Here I determine, with HSE06@PBE calculations in GPAW, the biaxial strain in its plane at which GeTe (single layer) has a band gap of 1.34 eV within 0.01 eV. Before these calculations, the structures were relaxed with r2SCAN. Runs were possible only at -1, 0, +1 and +2 %, so the answer is limited to these settings.

My first run is at 0 % and yields 1.21 eV. The result lies below the target, but the direction is not yet clear from one run, so I try +1 %. That gives 1.27 eV. From a straight line through the last two points, the target should lie at about +2.2 %. The closest setting I can use is +2 %, and it gives 1.34 eV. It meets the target of 1.34 eV within the tolerance, so I made no further runs.